Here we search for the share of S replaced by Se that gives Li2GeS3 (Cc) a lattice parameter c of 6.434 Å, with a tolerance of 0.020 Å, by running PET-MAD-S 1.6 calculations in UPET 0.3.1. Runs are available at 0, 33.3, 66.7, 83.3 and 100 % and at no other settings.

Starting at 83.3 %, the calculation returns 6.700 Å. The value is above the target, but a single run does not show the direction. A second run at 66.7 % gives 6.571 Å. Drawing a straight line through the last two results, we expect the target near 49 %. We run at 33.3 %, the closest setting we can use, and get 6.512 Å. We moved in the right direction, just not far enough. At 0 % we get 6.443 Å. This result is close enough to the target, so the search stops after four runs.